Which share of Pb replaced by Mg gives PbO (P4/nmm) a maximum zone-centre vibration frequency of 643 cm⁻¹, within 10 cm⁻¹? Runs with rev-vdW-DF2 in VASP settle it. Calculations are limited to the settings 0, 25, 50, 75 and 100 %.

Starting point: 75 %, giving 599 cm⁻¹. Since one run cannot tell which way raises the value, the next run is at 50 %, giving 581 cm⁻¹. Wrong direction. The run at 100 %, on the opposite side, gives 650 cm⁻¹. That meets the target 643 cm⁻¹ within the tolerance. Search complete after three runs. Interpolation between runs puts the exact value of 643 cm⁻¹ at about 96.6 %.